**Finding among crystals that contain cobalt a crystal with a given Sommerfeld coefficient**

This search looks among 10 crystals that contain cobalt for one whose Sommerfeld coefficient equals 1.201 mJ/(K²·mol of atoms), within 0.300 mJ/(K²·mol of atoms). Candidates are calculated one after the other with PBEsol+DMFT in w2dynamics. Before these calculations, the structures had been relaxed with a different method, r2SCAN. The calculations assume a paramagnet at 600 K. The table below lists the maximum instantaneous d-shell moment of each candidate, taken from earlier calculations.

```
candidate,max. instantaneous moment of a d shell (μB)
Al4CoCu (C2/m),1.34
Co3NiSi3Ge (R3),1.33
Co7Ni2 (P-31m),1.66
AlCo5Si4 (P4/mmm),1.32
Co3PtSi4 (R3),1.32
TiCo2Si2 (I4/mmm),1.63
Co4CuPt3O8 (R-3m),1.05
ScCo (CsCl type),1.40
CoW (CsCl type),1.59
Ti2Co3Pt2Ir (C2/m),1.59
```

Earlier results for crystals that contain cobalt show that those with a larger maximum instantaneous d-shell moment mostly have a larger Sommerfeld coefficient. The next candidate is chosen with this in mind.

Starting with ScCo, the calculated Sommerfeld coefficient is 1.565 mJ/(K²·mol of atoms).

Because the value is too high, the search turns to Co3NiSi3Ge, which has a smaller maximum instantaneous d-shell moment (1.33 μB). The calculation gives 1.134 mJ/(K²·mol of atoms).

With this result inside the tolerance, the crystal is identified, and the workflow stops after two runs.